A maximum gap near the Fermi level of 0.68 eV, within 0.10 eV, is sought among 13 magnesium-doped crystals that contain oxygen, calculating the candidates one by one with r2SCAN in VASP 6.6.1.

Earlier calculations give the distance to the site's neighbours of each candidate, as listed in the table below.

```
candidate  crystal structure                      defect  mean distance to neighbours (Å)
Na3AgO2                 Ibam  Mg-doped, cell of 24 atoms                           2.0725
Cu2O                   Pn-3m  Mg-doped, cell of 24 atoms                           1.9140
LiVPO5                  Pnma  Mg-doped, cell of 32 atoms                           2.0731
WO3                   P4/nmm  Mg-doped, cell of 32 atoms                           1.9885
GaHO2                 Pmn2_1  Mg-doped, cell of 32 atoms                           2.0621
Ag2CO3                P2_1/m  Mg-doped, cell of 36 atoms                           1.9827
ZnCd3O4                P-43m  Mg-doped, cell of 32 atoms                           1.9767
Li3TaO4                I-43m  Mg-doped, cell of 32 atoms                           2.0934
CaH2CClO3               C2/m  Mg-doped, cell of 32 atoms                           2.3288
Na2O            antifluorite  Mg-doped, cell of 48 atoms                           2.0779
ZnSnO3                   R32  Mg-doped, cell of 40 atoms                           2.1148
NaCNO                    R3m  Mg-doped, cell of 32 atoms                           2.1553
CaWO4                 I4_1/a  Mg-doped, cell of 24 atoms                           2.3362
```

Since earlier results for magnesium-doped crystals that contain oxygen mostly pair a larger distance to the site's neighbours with a larger maximum gap near the Fermi level, the search is steered accordingly. For Mg-doped Na3AgO2, the first candidate, the maximum gap near the Fermi level comes out as 1.26 eV. Too high. Moving to a smaller distance to the site's neighbours, the next candidate is Mg-doped WO3 (1.9885 Å), which gives 1.61 eV. For Mg-doped WO3, the result departs from the target despite the rule of thumb. The distance to the site's neighbours is evidently not the only factor, and the search proceeds. Since the result is too high, Mg-doped Cu2O is taken next, with its smaller distance to the site's neighbours of 1.9140 Å. It gives 0.72 eV. With this value inside the tolerance, the search is complete after three runs.